## Finding a crystal with a wanted band gap among crystals of space group P2_1/c

Using r2SCAN in the unnamed plane-wave code, I calculated the band gap for one candidate at a time, to find which of 12 crystals of space group P2_1/c reaches 5.9 eV within 0.1 eV. Below is the mean atomic mass of every candidate, which did not need to be calculated:

| candidate | mean atomic mass (u) |
|---|---|
| LiNbO3 | 30 |
| HfO2 | 70 |
| TiO2 | 27 |
| SnBr4 | 88 |
| WO3 | 58 |
| LaAs2 | 96 |
| Ca3WO6 | 40 |
| SnO2 | 50 |
| H5ClO2 | 9 |
| Se | 79 |
| ZrO2 | 41 |
| KH3O2 | 12 |

In earlier results for crystals of space group P2_1/c, the mean atomic masses and band gaps mostly move in opposite directions, a higher mean atomic mass going with a smaller band gap. I used this when choosing among the candidates.

The first candidate was TiO2, for which the band gap came out as 2.7 eV. As the value was too low, I moved to H5ClO2, whose mean atomic mass of 9 u is lower. It gave 5.9 eV. This is the crystal sought. The search took two runs in total.